Target: a mean nearest-neighbour distance of 2.873 Å, within 0.050 Å, among 14 crystals of three elements. Candidates are run one by one with r2SCAN in the unnamed plane-wave code.

Already available for all candidates is the mean atomic mass:

| candidate | structure | mean atomic mass (u) |
|---|---|---|
| TiSO5 | Pnma | 22.8 |
| Ga4Sn3Pb | I-42m | 105.3 |
| GaBP2 | P3m1 | 35.6 |
| LaZnAl | P-6m2 | 77.1 |
| CdGeN2 | R-3m | 53.3 |
| RbFeBr4 | P4/mmm | 76.8 |
| CoSO4 | Cmcm | 25.8 |
| TaNb2C3 | P2/m | 67.1 |
| In6AsP5 | C222 | 76.6 |
| Nb2VNi | Ama2 | 73.9 |
| SrNiO3 | P6_3mc | 38.9 |
| ZrMoSi | Fmmm | 71.8 |
| Al4Ni5Cu | P4/mmm | 46.5 |
| CuAuSn2 | P-3m1 | 124.5 |

Guide for crystals of three elements, from earlier results: a higher mean atomic mass mostly comes with a larger mean nearest-neighbour distance.

1. The first candidate is ZrMoSi. Its mean nearest-neighbour distance comes out at 2.618 Å.
2. Too low. Next comes RbFeBr4, with a higher mean atomic mass of 76.8 u, giving 2.750 Å.
3. To bring the value up, Ga4Sn3Pb follows, whose mean atomic mass of 105.3 u is higher. Result: 2.831 Å.

This is the crystal the search was for, and no further candidate is checked.